### Strain along [0001] under uniaxial stress as a control parameter for the transverse strain of Al2AsP (R3m)

This section determines which strain along [0001] under uniaxial stress brings the transverse strain of Al2AsP (R3m) to -0.3 % within 0.1 %, using PET-OMAD-S in UPET 0.3.1. Calculations are available only at -3, -1.5, +1.5 and +3 %.

Beginning at -3 %, the calculation returns 0.7 %. So far the value is too high. It is known that a crystal that is stretched in one direction usually shrinks across it. The next run accordingly used -1.5 % and obtained 0.3 %.

A straight line through the last two runs reaches the target at about +0.8 %. The nearest available setting is +1.5 %, which gives -0.3 %. This meets the target -0.3 % within the tolerance, and no further run is needed.